At which pressure does the volume per atom of GaAlAs2 (R3m) reach 22.46 Å³, within 0.03 Å³? You answer this with GFN1-xTB calculations in tblite. For this task, you pick your runs from 0, 0.5, 1 and 1.5 GPa and from nothing else.

A first calculation at 0 GPa gives 22.82 Å³. So far the result is too high. We know that pressure lowers the volume per atom. This tells us which side to search, and the next run uses 0.5 GPa, which gives 22.64 Å³. A straight line through the two latest points meets the target at roughly 1.00 GPa. At 1 GPa, the nearest setting, the result is 22.47 Å³. This lies within the tolerance, so the search stops.